## Finding the shear strain between [001] and [010] that gives W3Mo2 (C2/m) a chosen mean nearest-neighbour distance

For W3Mo2 (C2/m), we search for the shear strain between [001] and [010] that gives a mean nearest-neighbour distance of 2.70 Å within 0.01 Å. The calculations use PET-MAD-S 1.6 in UPET. Calculations are possible at 0, +1.5, +3 and +4.5 % and at no intermediate or further settings.

At +1.5 %, the first run yields 2.72 Å. The value is too high. With only one run we cannot tell the direction, so we try 0 % as well and obtain 2.74 Å.

A linear estimate from the last two runs places the target near +3.0 %. We run at +3 %, the closest setting available, and obtain 2.70 Å. This is close enough to the target of 2.70 Å, which ends the search after three runs.